Question for this entry: at which pressure does the lattice parameter c of Ga2Cu2Se3S (C2) come to 5.54 Å (within 0.01 Å)? I answer it with HSE06 runs in the unnamed code. The settings open to me are 0, 1, 2, 3 and 4 GPa, and nothing else.

Starting at 0 GPa, I get 5.57 Å. So far the result is too high. I know that pressure usually shortens the lattice parameters, so the next setting to try was 1 GPa. It gave 5.54 Å. Good enough: the result is within tolerance, and I made two runs in total.